Out of 10 films that contain chlorine, which one comes to an ionisation energy of 5.25 eV, within 0.10 eV? We check the candidates one after another with HSE06@PBE in GPAW. These calculations start from structures that had already been relaxed with another method, r2SCAN. Previous calculations provide a starting point: the band gap of each candidate, shown here.

| candidate | crystal structure | film | band gap (eV) |
|---|---|---|---|
| Li2HCl(11-20) | R-3m | 5.0 Å | 4.37 |
| Cs2NaInCl6(110) | Fm-3m | 11.1 Å | 4.34 |
| BaCl2(010) | Pnma | 7.0 Å | 6.42 |
| Cs3BrCl2(11-20) | P-3m1 | 9.9 Å | 5.00 |
| AgCl(001) | – | 11 Å, Ag at the surface | 2.58 |
| SrCl2(110) | fluorite | 12.2 Å | 5.80 |
| PbCl2(010) | Pnma | 4.5 Å | 4.27 |
| InCl(001) | Cmcm | 15.8 Å | 2.15 |
| K5Br2Cl3(100) | C2/m | 13.3 Å | 5.09 |
| YTeCl(11-20) | P6_3mc | 6.4 Å | 2.60 |

Earlier results for films that contain chlorine offer a useful guide: those with a larger band gap mostly have a higher ionisation energy as well. The first candidate is Cs2NaInCl6(110), with an ionisation energy of 7.84 eV. The result is above the target, so we turn to a crystal with a smaller band gap, namely InCl(001) (2.15 eV), which gives 5.31 eV. That matches the target of 5.25 eV, so this crystal is the one the search was after.